This search looked for the pressure that brought the volume per atom of Al6CoCu4Ru (P2/m) to 13.722 Å³, within 0.030 Å³, using PW91 calculations in SIESTA 5.4.2. Runs were possible only at 0, 1.5, 3, 4.5 and 6 GPa.

The starting point was 0 GPa, where the value came out as 14.060 Å³. The last value was too high. The next setting, 1.5 GPa, was taken from the side indicated by the fact that pressure lowers the volume per atom, and the run gave 13.890 Å³. A straight line through the last two runs reached the target at about 3.0 GPa. The nearest available setting was 3 GPa, which gave 13.731 Å³. That value was close enough to 13.722 Å³, and the search stopped there, having taken three runs.